### Search among crystals of space group Amm2 that contain silicon for a given density

Problem: which of 8 crystals of space group Amm2 that contain silicon has a density of 8.14 g/cm³, within 0.20 g/cm³? The density is calculated with PBEsol in VASP 6.6.1, one candidate at a time. For each candidate, the mean atomic mass is already available:

| candidate | mean atomic mass (u) |
|---|---|
| Ta2Mo2Si5Ge3 | 76.0 |
| BaSi2PbO6 | 49.7 |
| Si4Ge3C | 42.8 |
| Ni2Pt4SiGe2 | 119.0 |
| Si5GeSn2 | 56.3 |
| NbW4MoSi8Ge4 | 80.0 |
| TiWMoSi3 | 68.7 |
| HfV3Si8 | 46.3 |

In earlier results for crystals of space group Amm2 that contain silicon, the mean atomic mass and the density mostly rise together: a higher mean atomic mass, a higher density. This trend guides the search among the candidates.

The first candidate is Si4Ge3C. Its density comes out at 3.93 g/cm³. The value is below the target. The next candidate, Ta2Mo2Si5Ge3, has a higher mean atomic mass of 76.0 u and yields 8.74 g/cm³. Linear estimate: mean atomic mass about 71.9 u. Nearest remaining candidate: TiWMoSi3, 68.7 u. Result: 8.09 g/cm³. The tolerance is met, and the search ends with this crystal.